The task is to pick out, from 9 crystals of four elements, one with an effective electron mass of 0.17 mₑ within 0.03 mₑ. The candidates are calculated singly with r2SCAN in GPAW 26.7.0. All geometries come from an earlier relaxation with PBEsol. From previous calculations we know the minimum direct gap for every candidate. Here they are:

| candidate | structure | minimum direct gap (eV) |
|---|---|---|
| CsSr2AsCl2 | P-6m2 | 0.8 |
| KLaZr2O6 | Amm2 | 4.1 |
| Sr2PtTeO6 | C2/m | 2.7 |
| ScAl2InN4 | P3m1 | 2.1 |
| In7SbAs2P4 | Cm | 0.3 |
| GaIn3Cu4O8 | P2/m | 0.7 |
| Na2BiSbO6 | R3 | 1.1 |
| Al2GaInN4 | I-4 | 2.6 |
| KNa2BiF6 | Fm-3m | 4.2 |

Among crystals of four elements, a larger minimum direct gap has mostly gone with a larger effective electron mass in earlier results, so that is our guide here.

The first candidate is Na2BiSbO6, and it gives 0.64 mₑ. That is too high, so we moved to a crystal with a smaller minimum direct gap: In7SbAs2P4, at 0.3 eV. It gives 0.04 mₑ. A straight line through the last two results puts the target at a minimum direct gap of about 0.5 eV. Of the candidates left, GaIn3Cu4O8 comes closest, with 0.7 eV, and it gives 0.49 mₑ. We are stopping the search at this point. Based on what we have computed and on the rule we followed, the wanted minimum direct gap lies somewhere between 0.3 eV and 0.7 eV. None of the candidates still untried sits in that interval. For the record, In7SbAs2P4's value of 0.04 mₑ was the closest we got.